# Determination of the biaxial strain in the (0001) plane that yields a target volume per atom in CuAuSn2 (P3m1)

For CuAuSn2 (P3m1), the biaxial strain in the (0001) plane is sought at which the volume per atom comes to 21.09 Å³, with a tolerance of 0.04 Å³. The runs are PBE calculations performed in VASP. Within the present scheme, calculations are possible exclusively at -3.6, -2.4, -1.2 and 0 %.

The search begins at 0 %, where the value is 21.45 Å³. The current value is too high. It is known that stretching a crystal usually gives it more volume. The search therefore moves to -1.2 %, which yields 21.11 Å³. With 21.11 Å³ at -1.2 %, the target of 21.09 Å³ is met, after two runs.